At which biaxial strain in the (0001) plane does the minimum direct gap of WMoSe4 (P-3m1) come to 2.16 eV, within a tolerance of 0.02 eV? To answer this, a series of PBE0@PBE calculations was run in GPAW. The crystal structures used in these calculations had previously been relaxed with PBE+D3(BJ). Calculations are available only at 0, +1.5, +3 and +4.5 %, so the answer can be given only in terms of these settings.

The first setting tried is 0 %, which gives 2.63 eV.

The opening run used a setting at the limit of the range, and its value turned out to be too high. This left only one side of the range open, so the search moved on to +1.5 %, where the value was 2.46 eV.

A linear estimate based on the last two runs puts the target near +4.1 %. Since the closest setting available is +4.5 %, the run is made there, with a result of 2.16 eV.

The result is thus within the tolerance, which concludes the search after three runs.